We look for the strain along [100] under uniaxial stress that brings the volume per atom of ScNbH2 (Pmmm) to 11.696 Å³, within 0.007 Å³, using MACE-MPA-0 calculations in MACE 0.3.16. We can compute the crystal only at 0, +0.8, +1.6 and +2.4 %.

The first run, at 0 %, gives 11.555 Å³. So far the result is too low, and physics points the way: stretching a crystal usually gives it more volume. The search therefore tries +0.8 % and obtains 11.601 Å³.

A linear estimate from the last two results points to about +2.45 %. We run the closest setting, +2.4 %, and get 11.694 Å³. This result lies close enough to the target of 11.696 Å³, and the search ends after three runs.